Goal: find which of 9 crystals that contain magnesium has a band gap of 1.540 eV, within 0.060 eV. We calculate the band gap one candidate at a time with PBEsol in GPAW 26.7.0.

For each candidate, the formation energy is already known from earlier calculations. The table collects these values.

| candidate | formation energy (eV/atom) |
|---|---|
| Mg3Ge (P6_3/m) | -0.090 |
| MgZnSn2O6 (Cm) | -1.833 |
| MgCdSeS (I2_12_12_1) | -0.954 |
| MgCdTeS (P3m1) | -0.730 |
| Mg12BiAs6P (R-3m) | -0.385 |
| Mg2Pb3SeS4 (Imm2) | -0.830 |
| MgAl (Fd-3m) | 0.043 |
| MgCd2Te2S (I-4m2) | -0.583 |
| MgAg2SiTe4 (Ama2) | -0.129 |

For crystals that contain magnesium, earlier results link a higher formation energy to a smaller band gap in most cases. That guides which candidate comes next.

MgAg2SiTe4 goes first, with a band gap of 0.000 eV. Since the value is too low, we try MgZnSn2O6, which has a lower formation energy (-1.833 eV/atom). Result: 1.563 eV. This crystal is the one the search looks for, so it stops here.